## Finding the share of V replaced by Ta that gives V (bcc) a chosen density of states near the Fermi level

This example asks at which share of V replaced by Ta the density of states near the Fermi level of V (bcc) equals 1.46 states/eV per atom, to within 0.02 states/eV per atom. We answer it by calculations in FLEUR with WC. These calculations start from structures that had been relaxed with PBEsol, not with the method used for the values themselves. Calculations are available only at the following settings: 0, 25, 50, 75 and 100 %.

The search begins at 50 %, where the result is 1.53 states/eV per atom. Too high, then. One result alone does not show the direction, so the next run is at 100 %. The result is 1.28 states/eV per atom.

A straight line through the last two runs reaches the target at about 64 %. The nearest available setting is 75 %, which gives 1.41 states/eV per atom. The results for 50 % and 75 % enclose the target of 1.46 states/eV per atom. These two settings are neighbours, so there is nothing in between to try, and neither result lies within the tolerance. The closest result is the one for 75 %, namely 1.41 states/eV per atom. On a straight line between the two, the target corresponds to roughly 65 %.